Which of 8 crystals that contain carbon has a maximum zone-centre phonon frequency without LO shift of 3616 cm⁻¹, within 70 cm⁻¹? We answer this by calculating the maximum zone-centre phonon frequency without LO shift of one candidate after another with HSE06+D3(BJ) in the unnamed plane-wave code.

The following table lists the bulk modulus of the candidates, taken from earlier calculations.

| candidate | structure | bulk modulus (GPa) |
|---|---|---|
| PH2SeC8F3 | P-1 | 12 |
| TeH3C4 | P2_1/c | 11 |
| C4S3Br4 | P-1 | 11 |
| HgH4C3I2N | P-1 | 10 |
| CuH12C4N20F2 | P4nc | 25 |
| C4S3F4 | P-1 | 7 |
| PH2C8OF3 | P-1 | 11 |
| PH13C16O2 | P-1 | 11 |

Among crystals that contain carbon, a higher bulk modulus mostly goes with a higher maximum zone-centre phonon frequency without LO shift, according to earlier results. The search uses this trend. The calculation begins with C4S3Br4 and yields 1464 cm⁻¹. To raise the result, we select CuH12C4N20F2, with a higher bulk modulus of 25 GPa. Its value is 3601 cm⁻¹. This crystal meets the target, and no further candidates are examined.